Using MACE-MPA-0 in MACE, we determined the thickness of a film with (11-20) faces required for the mean nearest-neighbour distance of Al2PN (R3m) to equal 1.995 Å within 0.001 Å. Runs are available at 5.2, 6.9, 8.6 and 10.3 Å and at no other settings.

The first calculation, at 8.6 Å, gave 1.989 Å.

The result lies below the target. To establish the trend, a second point was calculated at 5.2 Å, giving 1.967 Å.

The last step moved in the wrong direction, so the next calculation was made on the other side, at 10.3 Å. It gave 1.995 Å.

The result is within the tolerance, and no further runs were needed. In total the search took three runs.